A screen of crystals of space group P3m1 for a chosen bulk modulus

This search looks among 11 crystals of space group P3m1 for one whose bulk modulus equals 58.91 GPa, within 6.00 GPa. Candidates are calculated one after the other with PET-OMAD-S in UPET 0.3.1. Earlier calculations provide the volume per atom for every candidate, as shown in the following table.

| candidate | volume per atom (Å³) |
|---|---|
| Hf5NbAl2C4 | 14.68 |
| Y3Sc2InP6 | 20.49 |
| Al6Cu3Ir | 14.84 |
| MgZnTe2 | 30.62 |
| Y3Sc2InAs6 | 22.28 |
| TiMo3CN3 | 9.82 |
| Y3Sc2InSb6 | 27.15 |
| Ga3InB2Sb6 | 25.52 |
| Sc3GaIn4N8 | 14.46 |
| Ta2NbSi3C6 | 12.21 |
| In6AsPN4 | 18.78 |

Previous results for crystals of space group P3m1 point to a common trend, in which candidates with a larger volume per atom mostly have a lower bulk modulus. This trend is used to pick the next candidate.

The first candidate is MgZnTe2, with a calculated bulk modulus of 40.92 GPa.

The result is below the target. The search therefore moves to a crystal with a smaller volume per atom, Y3Sc2InSb6 (27.15 Å³), which gives 62.05 GPa.

This value matches 58.91 GPa within the tolerance, so this crystal is the one that was looked for.